The task is to find, among 9 crystals of space group Pm-3m, one with a Young's modulus of 35 GPa, within 4 GPa. Candidates are calculated one by one with PBEsol in VASP 6.6.1.

For each candidate, the mean nearest-neighbour distance is known from earlier calculations. The table shows these values.

| candidate | mean nearest-neighbour distance (Å) |
|---|---|
| Sc3GaC | 2.4014 |
| Sc3GeSn | 2.6844 |
| Li4BrCl3 | 2.5798 |
| Rb4IF3 | 3.1906 |
| GaCu3N | 2.1227 |
| Sc3ZnC | 2.4155 |
| Na4BrF3 | 2.5682 |
| Y4Bi3As | 3.0635 |
| BaPb3Se4 | 3.1136 |

Among crystals of space group Pm-3m, those with a larger mean nearest-neighbour distance mostly have a lower Young's modulus. We use this trend to choose the next candidate.

For the first candidate, Sc3ZnC, the Young's modulus is 131 GPa. Above target. We move to a larger mean nearest-neighbour distance and calculate Y4Bi3As, at 3.0635 Å. This gives 95 GPa. This is too high. The next candidate should have a larger mean nearest-neighbour distance. Rb4IF3, at 3.1906 Å, gives 23 GPa. By a linear estimate, the target corresponds to a mean nearest-neighbour distance of about 3.1694 Å. Among those left, BaPb3Se4 (3.1136 Å) is closest. The calculation gives 64 GPa. The search ends without a match. The results so far and the search rule place the wanted mean nearest-neighbour distance between 3.1136 Å and 3.1906 Å. None of the untried candidates falls in that range. The closest result was 23 GPa, for Rb4IF3.